Pressure as a control parameter for the mean nearest-neighbour distance of Mg2Ge (antifluorite)

The target is a mean nearest-neighbour distance of 2.727 Å for Mg2Ge (antifluorite), with an accepted deviation of 0.001 Å. The required pressure is found from a series of r2SCAN+rVV10 calculations in VASP. Calculations can be performed only at 0, 0.5, 1 and 1.5 GPa.

At 0 GPa, a value of 2.746 Å is obtained in the first run. Because pressure usually brings the atoms closer together and the current value is too high, 0.5 GPa is chosen for the next run. It yields 2.739 Å. The last two runs are joined by a straight line, which meets the target at roughly 1.36 GPa. A run at 1.5 GPa, the nearest available setting, yields 2.724 Å. The runs at 0.5 GPa and 1.5 GPa lie on either side of the target, so an intermediate setting of 1 GPa is used. This gives 2.731 Å. A setting within the tolerance is not found. The results for the adjacent settings 1 GPa and 1.5 GPa lie on either side of the target of 2.727 Å, each outside the tolerance. Of the two, 1.5 GPa is closer, at 2.724 Å. The target is estimated to be reached at about 1.29 GPa by a straight line between them.